## Dependence of the lattice parameter a of SiGe (Pmma) on pressure

For SiGe (Pmma), the aim is a lattice parameter a of 3.918 Å within 0.004 Å, reached by varying the pressure. The runs use PBEsol in CP2K 2026.2. Runs can be carried out at 0, 1.5, 3 and 6 GPa, and at no other setting.

At 6 GPa, the initial run gives 3.863 Å.

Physical reasoning fixes the next step. The present value is too low, and pressure usually shortens the lattice parameters, so the search continues with 3 GPa, giving 3.904 Å.

Following a straight line through the two latest results leads to about 2.0 GPa. The nearest setting, 1.5 GPa, produces 3.926 Å.

The search ends without a setting that satisfies the tolerance. The results for 1.5 GPa and 3 GPa, adjacent among the available settings, bracket the target of 3.918 Å without falling within the tolerance of it. The closest result is 3.926 Å, obtained with 1.5 GPa. A straight line between the two results meets the target near 2.0 GPa.